This search determines the pressure that gives Ti2NbAlC2 (P3m1) a change in volume per atom of -5.013 % within 0.300 %. Each run is an r2SCAN calculation in the unnamed code. Results can be obtained for 3, 6, 9 and 12 GPa, and for no setting in between or beyond.

The first run, at 12 GPa, gives -5.749 %.
Starting from an extreme setting gave a value that is too low. That leaves settings on one side only, and the next run, with 6 GPa, gives -3.101 %.
Fitting a straight line to the last two results puts the target near 10.3 GPa. The run is made at 9 GPa, the nearest available setting, giving -4.473 %.
Between 9 GPa and 12 GPa no further setting is available, and the target of -5.013 % falls between their results. Neither is close enough. 9 GPa comes nearest with -4.473 %. A linear estimate puts the target at roughly 10.3 GPa.

The table lists the runs above in the sequence in which they were made.

| pressure (GPa) | change in volume (%) |
|---|---|
| 12 | -5.749 |
| 6 | -3.101 |
| 9 | -4.473 |